At which share of Zn replaced by Hg does ZnCd3S4 (Cm) reach a lattice parameter a of 15.17 Å, within 0.01 Å? We settle this with Stillinger-Weber calculations done in LAMMPS 22 Jul 2025. The calculations can be done at 0, 33.3, 66.7 and 100 % and at no other settings.

Our first calculation was done at 33.3 %. It gives 15.07 Å. Too low, and with one run we do not know in which direction to change the setting. The second run, at 100 %, gives 15.27 Å. Taking a straight line through the last two runs, we expect the target near 67 %. The run at 66.7 %, the nearest setting available, gives 15.17 Å. That meets the target of 15.17 Å within the tolerance, which ends the search after three runs.